## Selection of point defects in crystals that contain nitrogen by change in volume per atom

Question: which of 15 point defects in crystals that contain nitrogen has a change in volume per atom of 5.93 %, within 0.30 %? Method: PET-MAD-S 1.6 in UPET 0.3.1, one candidate per run.

For each candidate, the distance to the site's neighbours is known from earlier calculations. The values follow.

| candidate | crystal structure | defect | mean distance to neighbours (Å) |
|---|---|---|---|
| HfTi2CN2 | Imm2 | Zr-doped, cell of 30 atoms | 2.25 |
| Nb2N | P-31m | Ta-doped, cell of 27 atoms | 2.15 |
| NbMo3C2N2 | P3m1 | S-doped, +1.2% biaxial strain in the (0001) plane, cell of 32 atoms | 2.37 |
| Ta2VN3 | P-6 | 25% Hf | 2.18 |
| Zr2HfTiN4 | P2/m | 12.5% W, +1.2% biaxial strain in the (001) plane | 2.28 |
| Sc2AlN3 | I4/mmm | 6.67% Se | 2.49 |
| Ca2N | R-3m | 25% C | 2.48 |
| TaNbN2 | Imm2 | 20% Zr | 2.28 |
| TaMoCN | R3m | Ge-doped, cell of 28 atoms | 2.50 |
| HfTi3CN3 | P4/mmm | F-doped, cell of 32 atoms | 2.39 |
| Hf3VN4 | R-3m | 8.33% Zr | 2.26 |
| YSc2N3 | Immm | Ga-doped, cell of 30 atoms | 2.31 |
| Ta2Mo2CN | I-4m2 | Ti-doped, cell of 30 atoms | 2.11 |
| AlN | P6_3/mmc | Ge-doped, cell of 32 atoms | 1.96 |
| Zr2Hf3N5 | R-3m | Ti-doped, cell of 30 atoms | 2.23 |

Earlier data on point defects in crystals that contain nitrogen link the distance to the site's neighbours to the change in volume per atom. A larger distance to the site's neighbours there mostly means a larger change in volume per atom. This directs the search.

The first candidate is Sc2AlN3 with 6.67% Se. Its change in volume per atom comes out at 9.50 %. The result is above the target. The next candidate should have a smaller distance to the site's neighbours. Ga-doped YSc2N3, at 2.31 Å, gives -0.50 %. A straight line through the last two results puts the target at a distance to the site's neighbours of about 2.43 Å. Of the candidates left, F-doped HfTi3CN3 comes nearest, with 2.39 Å. It gives 1.53 %. The value falls short. Moving to a larger distance to the site's neighbours, the next candidate is Ca2N with 25% C (2.48 Å). It gives 5.87 %. The target is met by Ca2N with 25% C, whose value is 5.87 %.